We determine the thickness of a film with (001) faces for which the minimum direct gap of MgSe (rock salt) equals 3.02 eV within 0.01 eV, and we do so by running r2SCAN calculations in VASP 6.6.1. Only the settings 8.2, 10.9, 13.6 and 16.3 Å are open to us for calculations.

The first run, at 8.2 Å, gives 3.04 eV. I start at one end of the range, and the result is too high. This leaves settings on one side only. With 13.6 Å, the value becomes 2.85 eV. The target lies between the results at 8.2 Å and 13.6 Å, so we run next at 10.9 Å, between the two. This gives 3.02 eV. This meets the target of 3.02 eV within the tolerance, and the search finishes after three runs.